## Screening crystals that contain zirconium for a target band gap

There are 11 crystals that contain zirconium to choose from. The aim is a band gap of 5.383 eV, within 0.200 eV. Candidates are calculated one after the other with r2SCAN in VASP.

For each candidate, earlier calculations provide the mean nearest-neighbour distance. The table collects these values.

| candidate | structure | mean nearest-neighbour distance (Å) |
|---|---|---|
| ZrGe2SnO6 | Fm-3m | 2.19 |
| Zr3O | P6_322 | 2.27 |
| SrZr2PbO6 | Pmm2 | 2.16 |
| ZrPtSn2Se8 | C2/m | 2.60 |
| Zr2TiO6 | I4/mmm | 2.16 |
| ZrTiTa2Si2 | Amm2 | 2.60 |
| ZrSi3O8 | Fmm2 | 1.64 |
| ZrV2 | cubic Laves | 2.74 |
| BaZr2PbO6 | Cm | 2.17 |
| ZrTi2W3N6 | P3m1 | 2.17 |
| ZrSiO4 | I4_1/amd | 1.71 |

For crystals that contain zirconium, earlier results link mean nearest-neighbour distance and band gap. When the mean nearest-neighbour distance is larger, the band gap is mostly smaller. This guides the search.

The first crystal tried is Zr2TiO6. The result is 1.825 eV. Since the result is too low, the next candidate has a smaller mean nearest-neighbour distance. It is ZrSi3O8, whose mean nearest-neighbour distance is 1.64 Å. The calculation gives 5.409 eV. The result lies within the tolerance. So this is the crystal sought.